Which isotropic strain gives TiAl (P4/mmm) the wanted volume per atom

For TiAl (P4/mmm), we vary the isotropic strain and calculate the volume per atom with PBE in the unnamed code until it meets 16.52 Å³, within 0.10 Å³. We can run calculations only at -3, -2.5, -2, -1.5, -1, -0.5, 0, +0.5, +1, +1.5, +2, +2.5 and +3 %.

The first run, at 0 %, gives 16.25 Å³. Because a stretched lattice has more volume per atom, a result that is too low points to +0.5 % as the next setting. That run gives 16.49 Å³. That is within the tolerance, which ends the search after two runs.